Among 12 point defects in crystals that contain molybdenum, I want the one whose change in volume per atom comes to −1.57 % within 0.20 %. The change in volume per atom is calculated with rev-vdW-DF2 in VASP, candidate by candidate.

For each candidate the distance to the site's neighbours is already known from earlier calculations, as follows.

| candidate | crystal structure | defect | mean distance to neighbours (Å) |
|---|---|---|---|
| WMoTe2Se2 | P-6m2 | Cl-doped, cell of 24 atoms | 2.546 |
| Mo2TeSe3 | Imm2 | 12.5% Bi | 2.786 |
| Ti2WMoTe8 | P3m1 | Cl-doped, cell of 36 atoms | 2.523 |
| WMoTe4 | P-3m1 | 4.17% Bi | 2.879 |
| NbW2MoS8 | Pmm2 | Bi-doped, cell of 24 atoms | 2.653 |
| Mo2Te3S | P3m1 | 16.7% Sb | 2.840 |
| TaMoSe2S2 | P-6m2 | Cl-doped, cell of 24 atoms | 2.575 |
| Mo4Te5S3 | Pm | As-doped, cell of 24 atoms | 2.558 |
| ZrMoTe2Se2 | P3m1 | Bi-doped, cell of 24 atoms | 3.039 |
| TiMo3Te5Se3 | P3m1 | Bi-doped, cell of 36 atoms | 2.898 |
| Mo2SeS3 | P3m1 | P-doped, cell of 24 atoms | 2.416 |
| Mo2TeSeS2 | P3m1 | P-doped, cell of 24 atoms | 2.454 |

I go by a trend from earlier results for point defects in crystals that contain molybdenum: the ones with a larger distance to the site's neighbours mostly also have a larger change in volume per atom.

1. For Cl-doped TaMoSe2S2, the first candidate, the change in volume per atom is 0.42 %.
2. Too high. I switch to a smaller distance to the site's neighbours, choosing P-doped Mo2SeS3 at 2.416 Å: −1.48 %.

This crystal meets the target of −1.57 %, and the search is over.